Can one of 15 crystals of space group I4/m reach a formation energy of 0.445 eV/atom? A match within 0.100 eV/atom counts. We test candidates one after another with PBE, run in VASP.

The mean atomic mass of every candidate is already known. The table lists it.

<table>
<tr><th>candidate</th><th>mean atomic mass (u)</th></tr>
<tr><td>Sr2TiPbO6</td><td>52.63</td></tr>
<tr><td>AgW4</td><td>168.65</td></tr>
<tr><td>Li6I3N</td><td>43.63</td></tr>
<tr><td>NdFe4P4</td><td>54.61</td></tr>
<tr><td>Ta5Ni4Si4</td><td>96.30</td></tr>
<tr><td>Nb5Ni4Si4</td><td>62.43</td></tr>
<tr><td>ZrTiPb2O6</td><td>64.95</td></tr>
<tr><td>Ta5Fe4Si4</td><td>95.42</td></tr>
<tr><td>V5Ni4Si4</td><td>46.29</td></tr>
<tr><td>NaSr4Fe10As10</td><td>67.25</td></tr>
<tr><td>Mg4ZnO5</td><td>24.26</td></tr>
<tr><td>Er4MnSb2</td><td>138.21</td></tr>
<tr><td>Ti4NbN5</td><td>35.44</td></tr>
<tr><td>Ni4W5Sb4</td><td>126.23</td></tr>
<tr><td>Sr2VBiO6</td><td>53.12</td></tr>
</table>

The choice follows a trend seen in earlier results for crystals of space group I4/m. In these crystals, the formation energy mostly rises with the mean atomic mass. A higher mean atomic mass usually means a higher formation energy. The first candidate is Ni4W5Sb4. Its formation energy comes out at 0.324 eV/atom. To bring the value up, we need a higher mean atomic mass. Er4MnSb2 has 138.21 u and gives -0.533 eV/atom. This goes the wrong way. Er4MnSb2 did not follow the trend, which shows that the mean atomic mass alone does not decide. We continue. To bring the value up, we need a higher mean atomic mass. AgW4 has 168.65 u and gives 0.476 eV/atom. This crystal is the one that was sought, and the search stops.